## Search over strain along [110] under uniaxial stress for a chosen volume per atom of ZnPtTeSe (P4/mmm)

Search over strain along [110] under uniaxial stress for ZnPtTeSe (P4/mmm): the volume per atom should come to 20.745 Å³ within 0.030 Å³. Calculations: PET-MAD-S 1.6, UPET. Only the settings -2.4, -1.2, 0, +1.2 and +2.4 % are open for runs.

Starting at 0 %, the result is 20.484 Å³. The value so far is too low. Since stretching a crystal usually gives it more volume, the next setting is +2.4 %, which gives 20.764 Å³. This meets the target within the tolerance, and no further runs are needed. By interpolation, 20.745 Å³ exactly would fall at about +2.24 %.